In this exercise, we look for the biaxial strain in the (100) plane at which GeSnO4 (I-4m2) has a minimum direct gap of 2.144 eV, to within 0.030 eV. The calculations use PBE in CP2K 2026.2. Before these calculations, all structures were relaxed with PBEsol. Keep in mind that runs exist for -4.5, -3, -1.5 and 0 % only.

At −1.5 %, the first calculation gives 1.925 eV. The result is too low, but a single run cannot tell us which way to move. A second run at −3 % gives 2.133 eV. This lies within the tolerance of the target, so no further runs are needed.